The task was to find the share of Ga replaced by Cd at which the lattice parameter a of Ga2SbP (R3m) reached 4.067 Å, within 0.004 Å. This was answered with calculations using PBEsol in VASP 6.6.1. Calculations were possible only at 0, 7.14, 12.5 and 25 %, so the search was restricted to these settings.

Starting at 25 %, the calculation returned 4.005 Å. The opening run sat at one end of the range of settings, and its result was too low. That left settings on one side only, and the run at 12.5 % that followed gave 4.055 Å.

The last two runs, joined by a straight line, pointed to about 9.5 %. The next run was therefore made at 7.14 %, the nearest available setting, and gave 4.066 Å. This met the requirement, and no further runs were made.